The question is this. Which of 10 crystals that contain germanium has a mean nearest-neighbour distance of 2.2287 Å, within 0.0200 Å? The mean nearest-neighbour distance is calculated for one candidate at a time, with PBEsol in VASP. For every candidate, the mean atomic mass is already known. The table lists it.

\begin{tabular}{lr}
\hline
candidate & mean atomic mass (u) \\
\hline
Ru4GeSn3 (R3) & 104.13 \\
TaNbW6Si6Ge2 (Fmm2) & 105.67 \\
Ti2GeO3 (P-6m2) & 36.06 \\
Ge5Te4Se (I4/mmm) & 95.25 \\
CsGeF3 (R3c) & 52.51 \\
TiGeSnC (Pmm2) & 62.80 \\
V4GeSn3H4 (P-6m2) & 53.05 \\
HfSi2Ge2Sn3O16 (P1) & 41.33 \\
Si2Ge3Sn2C (Pmm2) & 65.44 \\
La2AlInSiGe (Imm2) & 86.72 \\
\hline
\end{tabular}

We draw on earlier results for crystals that contain germanium. In these, a higher mean atomic mass usually comes with a larger mean nearest-neighbour distance. The search is guided accordingly.

The first candidate is Ti2GeO3. Its mean nearest-neighbour distance comes out as 2.1398 Å. Too low. We move to a higher mean atomic mass and select HfSi2Ge2Sn3O16, with 41.33 u. There the value is 1.7343 Å. The result for HfSi2Ge2Sn3O16 moved away from the target, against the rule of thumb. The mean atomic mass is not all that counts. The search continues. We are below the target. So we look for a higher mean atomic mass. La2AlInSiGe, at 86.72 u, gives 2.7225 Å. A straight line through the two latest results suggests a mean atomic mass of about 64.04 u. Since TiGeSnC lies nearest, at 62.80 u, it is calculated next. The value is 2.1995 Å. On a linear estimate, the target corresponds to a mean atomic mass of about 64.14 u. The nearest remaining candidate is Si2Ge3Sn2C, with a mean atomic mass of 65.44 u. It yields 2.2404 Å. The result matches the target of 2.2287 Å. This crystal is the one sought.